Determination of the pressure at which TaSiC2 (P3m1) attains a target mean nearest-neighbour distance

It was to be determined at which pressure the mean nearest-neighbour distance of TaSiC2 (P3m1) comes to 1.957 Å within 0.001 Å. Calculations were performed with UPET at the PET-MAD-S 1.6 level. The accessible settings are restricted to 0, 1.5, 3 and 6 GPa, and no runs are possible at any other value.

The starting point was 3 GPa, for which 1.948 Å was found. So far the result is too low. It is known that pressure usually brings the atoms closer together. Accordingly, 0 GPa is chosen as the next setting, and 1.957 Å is obtained. The target of 1.957 Å is thus met within the tolerance, and the search is ended after two runs.